Using PBE in the unnamed plane-wave code, I calculate the maximum zone-centre phonon frequency without LO shift of 11 crystals that contain tin one by one until one comes to 586 cm⁻¹, within 30 cm⁻¹.

Here is the bulk modulus of each candidate, as known from previous calculations.

```
candidate           bulk modulus (GPa)
Si3Ge2SnC2 (P3m1)                   92
Si4Ge4SnC (Imm2)                    78
GeSnPbC (Pmm2)                      52
MgSnPb4Te6 (P-3m1)                  40
SnCO4 (P2_1)                        61
HfSi2SnO8 (Cmmm)                   229
GeSnO3 (R32)                       135
Zr3Sn3N8 (Imm2)                    176
AgPtSn2 (P-3m1)                     79
HfAl2SnO6 (P4/mmm)                 192
ZrSnTe (P4/nmm)                     83
```

For crystals that contain tin, a higher bulk modulus has mostly gone with a higher maximum zone-centre phonon frequency without LO shift in earlier results, and this guides my choice.

My first calculation is for Zr3Sn3N8, which gives 744 cm⁻¹.

Since the value is too high, I move to GeSnO3, whose bulk modulus is lower at 135 GPa. The result is 583 cm⁻¹.

This is the crystal I was looking for, so the search ends after two runs.